### Finding the shear strain between [0001] and [1-100] that gives CsSr2AsCl2 (P-6m2) a chosen mean nearest-neighbour distance

We want to find the shear strain between [0001] and [1-100] at which CsSr2AsCl2 (P-6m2) has a mean nearest-neighbour distance of 3.171 Å, within 0.001 Å. To find it, we use calculations with PBEsol, carried out in VASP 6.6.1. Calculations are available only at the following settings: 0, +0.75, +1.5 and +2.25 %.

A first run at +0.75 % yields 3.164 Å. The result is too low, but one run says nothing about the direction. A second run at +1.5 % gives 3.157 Å.

From a straight line through the two most recent results, the target lies at about 0.00 %. So the next run is at 0 %, the nearest available setting. It gives 3.172 Å. This is within the tolerance of the target, so the search ends here.